Calculations with PBEsol, run in VASP, were used to find the pressure that brings the density of Zr2HfGeO8 (P-4m2) to 7.358 g/cm³, allowing a deviation of 0.030 g/cm³. Calculations for this entry are available only at 0, 4, 8, 12 and 16 GPa.

The search begins at 0 GPa, where the result is 7.194 g/cm³.

Given that pressure raises the density, a result that is too low calls for a move toward 4 GPa. The run there gives 7.348 g/cm³. The answer is therefore 4 GPa, with a value of 7.348 g/cm³, reached in two runs.